This entry searches 11 crystals of two elements for one with a volume per atom of 15.19 Å³, allowing 1.00 Å³. I calculate candidates in turn with PBE, using VASP 6.6.1.

The mean atomic mass of each candidate is already known and is listed below.

```json
[
  {"candidate": "Al3Pt (Fm-3m)", "mean atomic mass (u)": 69.01},
  {"candidate": "GaAs (CsCl type)", "mean atomic mass (u)": 72.32},
  {"candidate": "LaH (P6/mmm)", "mean atomic mass (u)": 69.96},
  {"candidate": "B3O (P6_3/mcm)", "mean atomic mass (u)": 12.11},
  {"candidate": "TiO2 (Pc)", "mean atomic mass (u)": 26.62},
  {"candidate": "Pb4As (P6/mmm)", "mean atomic mass (u)": 180.74},
  {"candidate": "Ba4Y (Im-3m)", "mean atomic mass (u)": 127.65},
  {"candidate": "TlRe3 (I4/mmm)", "mean atomic mass (u)": 190.75},
  {"candidate": "Si2Ge3 (Pmmm)", "mean atomic mass (u)": 54.81},
  {"candidate": "Be2Se (F-43m)", "mean atomic mass (u)": 32.33},
  {"candidate": "Hg2Se (antifluorite)", "mean atomic mass (u)": 160.05}
]
```

Among crystals of two elements, the mean atomic mass and the volume per atom have mostly risen together in earlier results: where the mean atomic mass is higher, the volume per atom is usually larger. The search uses this as a guide.

First candidate: GaAs, with a volume per atom of 19.18 Å³. The result is above the target. I turn to a crystal with a lower mean atomic mass, Si2Ge3 (54.81 u), which gives 19.80 Å³. The result for Si2Ge3 moved away from the target, against the rule of thumb, so mean atomic mass is not all that matters. The search continues. Since the value is too high, a lower mean atomic mass is needed. Be2Se has 32.33 u and gives 14.20 Å³. With this, the crystal that meets the target of 15.19 Å³ is found, and the search ends.